The biaxial strain in the (010) plane is to be found at which MgWO4 (P2/c) has a minimum direct gap of 4.251 eV, within 0.006 eV. Calculations are done with mBJ in VASP. The crystal structures had been relaxed with a different method, r2SCAN, before these calculations. Only the settings -3, -2, -1 and 0 % can be used for runs.

First, 0 % is tried, giving 4.292 eV.
An extreme setting was used first and produced a result above the target. Only one side of the range is left to search. -2 % gave 4.212 eV.
A straight line through the two latest results meets the target at about -1.0 %. The setting -1 % is taken as nearest and gives 4.255 eV.
With this, the target of 4.251 eV is matched within the tolerance. The search ends here.